**Finding a crystal with the wanted band gap among crystals that contain tellurium**

This search covers 9 crystals that contain tellurium. The goal is a band gap of 2.19 eV within 0.08 eV, and we calculate candidates one at a time using optPBE-vdW in VASP. We already have the mean atomic mass for all candidates, as listed below.

| candidate | structure | mean atomic mass (u) |
|---|---|---|
| AlAgTe2 | I-42d | 97.51 |
| ScGe2BiTe5 | P3m1 | 115.24 |
| ZnAg2GeTe4 | I-4 | 108.02 |
| Zn2AlAuTe4 | I-42m | 108.14 |
| ZnCdTe2 | P3m1 | 108.25 |
| MgBe4CdTe6 | P3 | 78.20 |
| ZnInSbTe | R3m | 107.39 |
| Ga2TeS2 | I4_1md | 66.23 |
| Mg4BeCdTe6 | Cm | 82.02 |

In earlier results for crystals that contain tellurium, the ones whose mean atomic mass is higher mostly have a band gap that is smaller, so the mean atomic mass is a useful guide here.

1. We start with ZnCdTe2, which gives a band gap of 0.52 eV.
2. Below the target. MgBe4CdTe6 has a lower mean atomic mass, 78.20 u, and gives 2.15 eV.

This is the crystal we were looking for, so the search stops here.